Searching films that contain gallium for a chosen surface energy

Among 13 films that contain gallium, we look for one with a surface energy of 0.30 J/m², within 0.06 J/m². We calculate candidates one by one with PBE in VASP. We already know the mean nearest-neighbour distance of each candidate from previous calculations. The values are as follows.

| candidate | crystal structure | film | mean nearest-neighbour distance (Å) |
|---|---|---|---|
| Li2GaPTe(110) | P4/mmm | 7.7 Å | 2.5496 |
| Ga2In3As5(010) | Cm | 4.2 Å | 2.5013 |
| Al2GaP3(010) | Imm2 | 17.5 Å | 2.3680 |
| Al2Ga3Sb5(11-20) | R3m | 4.4 Å | 2.6451 |
| CaGa2As2(11-20) | R-3m | 8.1 Å | 2.5545 |
| Al2Ga2SbAs3(11-20) | R3m | 4.2 Å | 2.4570 |
| GaRu2P(100) | P2_1 | 14.3 Å | 2.3426 |
| Ga5Sb3As2(11-20) | R3m | 4.3 Å | 2.5424 |
| GaInN2(11-20) | P3m1 | 5.1 Å | 1.9601 |
| GaAs(110) | zinc blende | 4.1 Å | 2.4284 |
| ScAl2Ga3N6(10-10) | P31m | 14.6 Å | 1.9088 |
| ScAl2GaN4(010) | Cm | 4.9 Å | 1.8731 |
| Ga2In3Te3Se2(001) | C2/m | 13.5 Å | 2.7576 |

For films that contain gallium, earlier results link a larger mean nearest-neighbour distance to a lower surface energy in most cases. We let this steer the search.

For Ga2In3As5(010), our first candidate, the surface energy is 0.37 J/m². The value is too high. Next comes Ga5Sb3As2(11-20), whose mean nearest-neighbour distance of 2.5424 Å is larger, and it gives 0.35 J/m². That value matches the target, 0.30 J/m², and the search ends after two runs.